# Finding the right biaxial strain in the (0001) plane for a target minimum direct gap of NaInSe2 (R-3m)

Using PBE in FLEUR, we search for the biaxial strain in the (0001) plane that gives NaInSe2 (R-3m) a minimum direct gap of 1.203 eV, within a tolerance of 0.020 eV. For the structures, we relied on a prior relaxation with PBEsol. In this set of calculations, runs are possible at 0, +1.2, +2.4 and +3.6 % and nowhere in between.

At 0 %, the first result is 1.339 eV. We started at the edge of the range and landed too high. From here the search can only go one way, so we try +2.4 %. This gives 1.208 eV. That is within the tolerance, so the search ends here after two runs.